Target: a minimum direct gap of 3.30 eV ± 0.01 eV for BP (zinc blende), by adjusting the isotropic strain. Calculations: PBE, the unnamed code. Settings available for runs: -3.43, 0, +0.54, +0.93, +2.52 and +3.28 %. Intermediate values are not covered.

We start at +3.28 % and obtain 3.27 eV.

+0.54 % is tried next and gives 3.37 eV. It was the only direction left, because the first run used an extreme setting and its value was too low.

A straight line through the last two runs reaches the target at about +2.46 %. The nearest available setting is +2.52 %, which gives 3.30 eV.

That is close enough to the target of 3.30 eV, and no further runs are needed.